Which of 15 point defects in crystals that contain molybdenum has a change in volume per atom of 4.1 %, within 0.2 %? The change in volume per atom is calculated with r2SCAN+rVV10 in the unnamed plane-wave code, one candidate at a time. Earlier calculations give the distance to the site's neighbours of each candidate, as listed in the table below.

| candidate | crystal structure | defect | mean distance to neighbours (Å) |
|---|---|---|---|
| MoP | WC type | Pb-doped, cell of 36 atoms | 2.652 |
| WMoSe2S2 | Pm | N-doped, cell of 24 atoms | 1.998 |
| WMo3Te8 | P-6m2 | Sb-doped, cell of 36 atoms | 2.729 |
| W2Mo2TeS7 | P3m1 | P-doped, cell of 36 atoms | 2.414 |
| ReMo3Te8 | Pmm2 | 3.12% Sb | 2.758 |
| Sr3MoO6 | P2_1/c | S-doped, cell of 40 atoms | 2.528 |
| MoS2 | P6_3/mmc | V-doped, cell of 24 atoms | 2.349 |
| NbMoN2 | P-6m2 | Ti-doped, cell of 36 atoms | 2.159 |
| NbMoS4 | Cm | As-doped, cell of 36 atoms | 2.573 |
| MoTe2 | P6_3/mmc | Pb-doped, cell of 24 atoms | 3.014 |
| VReMo2Te8 | Pmm2 | 6.25% Br | 2.624 |
| WMo3Te5S3 | Cm | P-doped, cell of 24 atoms | 2.384 |
| NiMoO4 | P2/c | Al-doped, cell of 24 atoms | 1.920 |
| Nb4WMo3 | P4/mmm | Ta-doped, cell of 32 atoms | 2.812 |
| PtMo3 | Pm-3n | Ni-doped, cell of 32 atoms | 2.716 |

The choice is guided by earlier results for point defects in crystals that contain molybdenum, in which a larger distance to the site's neighbours mostly comes with a larger change in volume per atom.

First, ReMo3Te8 with 3.12% Sb is calculated. The result is -0.6 %. Since the value is too low, we choose Pb-doped MoTe2, whose distance to the site's neighbours is larger, at 3.014 Å. Its result is 4.2 %. Pb-doped MoTe2 meets the target with 4.2 %, after two runs.